## Tuning the band gap of AlCuSe2 (I-42d) through the biaxial strain in the (100) plane

We searched for the biaxial strain in the (100) plane that gave AlCuSe2 (I-42d) a band gap of 2.321 eV, within 0.006 eV. The calculations used HSE06 in the unnamed code. The geometries came from an earlier relaxation with r2SCAN. Runs were possible only at -2, -1, 0, +1 and +2 %.

We started at 0 %. The result was 2.286 eV. The result fell short. We needed a second point, so we ran at +1 %. The value was 2.253 eV. Fitting a straight line to the last two points gave about -1.1 %. At -1 %, the nearest available setting, the value was 2.318 eV. That met the tolerance. The search was over after three runs.

All runs described above are collected here, in the order in which they were done.

| strain (%) | band gap (eV) |
|---|---|
| 0 | 2.286 |
| 1 | 2.253 |
| -1 | 2.318 |